Calculations with LDA, performed in VASP, were used to establish at which pressure the volume per atom of YNbO4 (P-4m2) came to 10.67 Å³ within a tolerance of 0.02 Å³. No settings other than 0, 1.5, 3 and 6 GPa could be used for the runs.

At 0 GPa, the initial calculation yielded 10.97 Å³. The current value was too high, and because pressure lowers the volume per atom, the search turned to the side this implied. At 1.5 GPa the result was 10.89 Å³. A straight line through the last two results reached the target at about 5.6 GPa. The nearest available setting was 6 GPa, which gave 10.66 Å³. The value was within the tolerance, so the search concluded after three runs.